## Search among crystals that contain boron for a target density

From 12 crystals that contain boron, a crystal with a density of 2.74 g/cm³, within 0.10 g/cm³, is to be found. Candidates are calculated singly with PBE+D3(BJ) in VASP. The candidates are listed with their known mean atomic mass.

| candidate | mean atomic mass (u) |
|---|---|
| B2SbAs3 (P-3m1) | 61.36 |
| ScB5N6 (P-62m) | 15.25 |
| Al2GaBN4 (Amm2) | 23.82 |
| AlB6As7 (Fmm2) | 44.02 |
| Al2GaB3N6 (Cm) | 20.01 |
| AlGaBN3 (P6_3mc) | 24.92 |
| GaB3P2N2 (Cm) | 24.01 |
| AlB2Sb3 (P-6m2) | 68.98 |
| BP (P-6m2) | 20.89 |
| Al2B2Sb3P (P-6m2) | 58.98 |
| AlB3Sb4 (C2/m) | 68.31 |
| LiBSe2 (R3m) | 43.92 |

For crystals that contain boron, earlier calculations indicate that the density is mostly higher where the mean atomic mass is higher. Candidates are selected with this in mind.

The first candidate is AlB3Sb4, with a density of 5.71 g/cm³. Since the value is too high, Al2GaB3N6 is calculated next for its lower mean atomic mass of 20.01 u. The result is 3.74 g/cm³. Too high. A lower mean atomic mass is chosen next, that of ScB5N6 (15.25 u), which yields 2.70 g/cm³. With three runs made in total, this crystal is identified as the one sought.